For 12 crystals that contain sulfur, the question is which one reaches a maximum zone-centre phonon frequency without LO shift of 1024.73 cm⁻¹ within 9.00 cm⁻¹. One candidate after another is calculated with rev-vdW-DF2, using VASP 6.6.1. For each candidate, the mean nearest-neighbour distance is known from earlier calculations and is given here.

\begin{tabular}{lr}
\hline
candidate & mean nearest-neighbour distance (Å) \\
\hline
CdPbSeS (R3m) & 2.836 \\
InS (P6\_3/mmc) & 2.543 \\
PdPtSe2S2 (P2\_1) & 2.309 \\
CdS (NiAs type) & 2.745 \\
SnS (P6\_3mc) & 2.705 \\
BS (P-3m1) & 1.825 \\
NbPtSe2S2 (P3m1) & 2.490 \\
WTeS (R3m) & 2.535 \\
Pb4TeSeS2 (Pmm2) & 2.830 \\
GeSnS2 (P4mm) & 2.615 \\
Li2S (antifluorite) & 2.466 \\
VS2 (CdI2 type) & 2.343 \\
\hline
\end{tabular}

Previous results show a trend within crystals that contain sulfur: a larger mean nearest-neighbour distance mostly goes with a lower maximum zone-centre phonon frequency without LO shift. The search uses this to choose.

The search starts with CdPbSeS, whose maximum zone-centre phonon frequency without LO shift is found to be 202.85 cm⁻¹. This is too low, so a crystal with a smaller mean nearest-neighbour distance comes next: BS, whose mean nearest-neighbour distance is 1.825 Å. It gives 1030.01 cm⁻¹. With this value inside the tolerance, the search is complete after two runs.